Which of 8 crystals of space group Cmmm that contain platinum has a Fermi velocity within 0.07 ×10⁵ m/s of 3.18 ×10⁵ m/s? Candidates are calculated one by one with PBE in FLEUR MaX-R8.1. For each candidate, the mean atomic mass is available in advance:

```
candidate	mean atomic mass (u)
Ni3Pt	92.8
Co2NiPt	92.9
PtIr3	192.9
NiPtRu2	114.0
Fe2NiPt	91.4
Co2PdPt	104.8
CuPt	129.3
NiCu2Pt	95.2
```

For crystals of space group Cmmm that contain platinum, earlier results link a higher mean atomic mass with a higher Fermi velocity in most cases. Candidates are picked on that basis. Starting with Ni3Pt, the result is 2.39 ×10⁵ m/s. Since the value is below the target, a crystal with a higher mean atomic mass is chosen next. This is NiPtRu2 (114.0 u), which gives 3.40 ×10⁵ m/s. Joining the two most recent results by a straight line indicates a mean atomic mass of about 109.4 u. Among those left, Co2PdPt (104.8 u) lies nearest and gives 3.14 ×10⁵ m/s. This crystal is the one that was looked for, and the search ends here.